Among 15 indium-doped crystals, a crystal is sought whose change in volume per atom is 1.28 %, to within 0.10 %. For this purpose the change in volume per atom is calculated candidate by candidate with PBEsol using VASP. The distance to the site's neighbours of each candidate is known from earlier calculations and is listed in the table below.

```
candidate,crystal structure,defect,mean distance to neighbours (Å)
Ag3Au3Sn2,P-6m2,"In-doped, cell of 24 atoms",2.94
SnPbSeS,R3m,"In-doped, cell of 28 atoms",2.87
Ba2Sn,Pnma,"In-doped, cell of 24 atoms",3.68
MgCdSn2P4,I-4,"In-doped, cell of 32 atoms",2.56
MgTe,wurtzite,"In-doped, cell of 36 atoms",2.95
NbSnS2,P6_3/mmc,"In-doped, cell of 32 atoms",2.79
SrAuSi3,I4mm,"In-doped, cell of 25 atoms",2.67
Si3Ge,Pmc2_1,"In-doped, cell of 32 atoms",2.54
ScGaCu2O4,P-3m1,"In-doped, cell of 32 atoms",2.17
Si2GeSnO8,Pm,"In-doped, cell of 48 atoms",2.09
PtTe,R-3m,"In-doped, cell of 28 atoms",2.83
AlGa2Sb2As,P2_1,"In-doped, cell of 24 atoms",2.76
SnGeSiC,P6_3mc,"In-doped, cell of 32 atoms",2.53
GeO2,P3_121,"In-doped, cell of 27 atoms",2.04
Sr2CuAsO6,Fm-3m,"In-doped, cell of 40 atoms",2.06
```

For indium-doped crystals, a larger distance to the site's neighbours has mostly been found to go with a smaller change in volume per atom in earlier results, and the choice of the next candidate is guided accordingly. For the first candidate, In-doped Ag3Au3Sn2, the calculation gives -0.44 %. This result is too low, so a crystal with a smaller distance to the site's neighbours is taken next: In-doped SnGeSiC, with a distance to the site's neighbours of 2.53 Å. It gives 1.46 %. A straight line through the last two results places the target at a distance to the site's neighbours of about 2.57 Å. Of the candidates left, In-doped MgCdSn2P4 comes nearest, with 2.56 Å, and it gives 1.02 %. To raise the result, a crystal with a smaller distance to the site's neighbours is required, and In-doped Si3Ge, with 2.54 Å, is selected. It gives 1.31 %. This crystal meets the target of 1.28 % within the tolerance and is thus the one that was sought. The search required four runs.